This section determines the thickness of a film with (10-10) faces for which the minimum direct gap of AlN (wurtzite) is 2.700 eV within 0.010 eV. All runs use PBE in ABINIT. Runs are available at 8.1, 10.8, 13.5 and 16.3 Å and at no intermediate or further settings.

At 8.1 Å, the first calculation gives 2.591 eV.

The first run used a setting at one end of the available range, and the result was too low. Only settings on one side are therefore left, and 10.8 Å was run next. It gave 2.702 eV. This is sufficiently close to the target of 2.700 eV, so the search ends after two runs.